# A scan over the strain along [0001] under uniaxial stress to reach a wanted uniaxial stress for Mg2Zn2CdO5 (R3m)

Our aim is a uniaxial stress of 5.513 GPa for Mg2Zn2CdO5 (R3m), within 0.500 GPa. The setting to vary is the strain along [0001] under uniaxial stress, and each run is a PBEsol calculation in VASP. Runs can be done at -3, -1.5, +1.5 and +3 %, but not at any setting in between or beyond.

At +1.5 %, the first result is 2.670 GPa. The current result is too low. Given that more stretching needs more tensile stress, the setting +3 % is the sensible next step, and it yields 5.419 GPa. That meets the target of 5.513 GPa. The search is complete after two runs.